Task: find the share of Zn replaced by Cu at which the lattice parameter a of ZnO (rock salt) reaches 4.202 Å, within 0.005 Å. Calculations use PBEsol in VASP. Runs can only be made at the following settings: 0, 25, 50, 75 and 100 %.

At 50 %, the first calculation yields 4.227 Å. The result lies above the target. A second run at 0 % is made to find the direction and yields 4.274 Å. A straight line through the last two runs reaches the target at about 77 %. The nearest available setting, 75 %, gives 4.203 Å. That meets the target of 4.202 Å within the set tolerance, so no further runs are needed.